For AlN (single layer), which biaxial strain in its plane brings the minimum direct gap to 3.496 eV, give or take 0.009 eV? We find out by running PBE in Quantum ESPRESSO 7.5. Keep in mind that the runs are limited to -1.6, -0.8, 0, +0.8 and +1.6 %.

Starting at -1.6 %, we obtain 3.676 eV. We started at the edge of the range and landed too high. From here the search can only go one way, so we try 0 %. This gives 3.602 eV.

The last two runs, joined by a straight line, point to roughly +2.29 %. We take +1.6 %, the nearest option, which gives 3.502 eV. That meets the target, so we stop after three runs.